Among 8 crystals with the spinel structure that contain sulfur, the one with a band gap of 2.03 eV, within 0.02 eV, is sought. The band gap is calculated for one candidate at a time with HSE06 in VASP. The crystal structures were relaxed beforehand with PBE.

The following table gives the known mean atomic mass of each candidate.

\begin{tabular}{lr}
\hline
candidate & mean atomic mass (u) \\
\hline
ZnIn2S4 & 60.47 \\
Co2CuS4 & 44.24 \\
Sc2MnS4 & 39.01 \\
MgIn2S4 & 54.60 \\
Sc2CdS4 & 47.22 \\
Lu2CdS4 & 84.37 \\
Y2CdS4 & 59.78 \\
La2CdS4 & 74.07 \\
\hline
\end{tabular}

For crystals with the spinel structure that contain sulfur, a higher mean atomic mass has been found in earlier results to go mostly with a larger band gap, and the selection was guided accordingly. For Co2CuS4, the first candidate, the band gap is calculated to be 0.00 eV. With the result below the target, Lu2CdS4 is selected next for its higher mean atomic mass of 84.37 u. This yields 2.22 eV. Since the value is too high, the search moves to a lower mean atomic mass. For La2CdS4, with 74.07 u, 2.03 eV is obtained. This is within the tolerance of the target, 2.03 eV, and this crystal is therefore identified as the one sought. The search ended after three runs.